This brief looks among 8 crystals of the NiAs type for one with a maximum zone-centre phonon frequency without LO shift of 322 cm⁻¹, with a tolerance of 6 cm⁻¹. Runs use PET-OMat-S in UPET, one candidate at a time. For guidance, here is the mean atomic mass of each candidate, known beforehand.

\begin{tabular}{lr}
\hline
candidate & mean atomic mass (u) \\
\hline
CoSe & 68.95 \\
CoPt & 127.01 \\
AlAs & 50.95 \\
PdTe & 117.01 \\
CoTe & 93.27 \\
PdS & 69.24 \\
CoS & 45.50 \\
PtSn & 156.90 \\
\hline
\end{tabular}

I rely on a trend from earlier results for crystals of the NiAs type: those whose mean atomic mass is higher mostly have a maximum zone-centre phonon frequency without LO shift that is lower.

I start with CoPt, which gives 230 cm⁻¹. Since the value falls short, I move to a lower mean atomic mass and choose CoSe (68.95 u). The result is 224 cm⁻¹. CoSe moved the result further from the target, so the mean atomic mass alone is not a reliable guide. Since the value falls short, I move to a lower mean atomic mass and choose CoS (45.50 u). The result is 333 cm⁻¹. A linear estimate places the target at about 47.87 u in mean atomic mass. Among the remaining crystals, AlAs (50.95 u) is nearest. Its result is 325 cm⁻¹. That puts it within the tolerance of the target, so this is the crystal sought, found after four runs.